**Selecting a crystal from crystals of space group Cmmm by its Fermi velocity**

I search 12 crystals of space group Cmmm for a Fermi velocity of 4.328 ×10⁵ m/s, within 0.100 ×10⁵ m/s, calculating each candidate in turn with PBEsol in FLEUR. For the structures, I used the result of a relaxation with PBE done before these runs. The candidates and their known mean atomic mass are as follows.

| candidate | mean atomic mass (u) |
|---|---|
| Ta3Nb | 158.9 |
| CoNi2Cu | 60.0 |
| TaMo | 138.4 |
| TaAg | 144.4 |
| NbVSi2 | 50.0 |
| ZrTiGe2 | 71.1 |
| CrW | 117.9 |
| TaGa | 125.3 |
| HfVSi2 | 71.4 |
| Ni3Pt | 92.8 |
| AgW | 145.9 |
| HfTiGe2 | 92.9 |

In earlier results for crystals of space group Cmmm, the Fermi velocity was mostly higher when the mean atomic mass was higher. This guides the search. The search begins with CrW. Its Fermi velocity is 5.204 ×10⁵ m/s. Too high, so I move to a lower mean atomic mass and pick Ni3Pt (92.8 u). The result is 2.369 ×10⁵ m/s. Below the target. A crystal with a higher mean atomic mass comes next, HfTiGe2 with 92.9 u, giving 3.648 ×10⁵ m/s. I did not find a suitable crystal. Based on the results and the guiding rule, the target of 4.328 ×10⁵ m/s calls for a mean atomic mass between 92.9 u and 117.9 u, and the candidates not yet computed all lie outside that range. Over three runs, the closest result was for HfTiGe2, with 3.648 ×10⁵ m/s.